The question here is at which biaxial strain in the (10-10) plane the mean nearest-neighbour distance of WMoN2 (P-3m1) reaches 2.1929 Å, within 0.0010 Å. We answer it with PBE calculations in VASP. The available settings for this search are 0, +0.8, +1.6 and +2.4 %, so the answer has to be taken from these alone.

Starting at 0 %, we obtain 2.1856 Å. With the value too low, the choice of the next setting follows from the fact that stretching a crystal usually moves its atoms apart. Accordingly, +0.8 % is tried next, and it yields 2.1928 Å. The search is therefore complete after two runs.